This search finds the thickness of a hydrogen-capped film with (11-20) faces that gives Si3Sn (R3m) a minimum direct gap of 1.004 eV, within 0.030 eV. Each run is a PBE calculation in the unnamed code. The accessible settings are limited to 6.1, 8.1, 10.2 and 12.2 Å.

Starting at 12.2 Å, the value is 0.901 eV. The opening run, at an extreme setting, gave too low a value. That leaves settings on a single side. Next is 8.1 Å, with a result of 1.177 eV. The results at 8.1 Å and 12.2 Å bracket the target. A run at 10.2 Å gives 1.019 eV. The result lies close enough to 1.004 eV, within the tolerance, and the search is complete.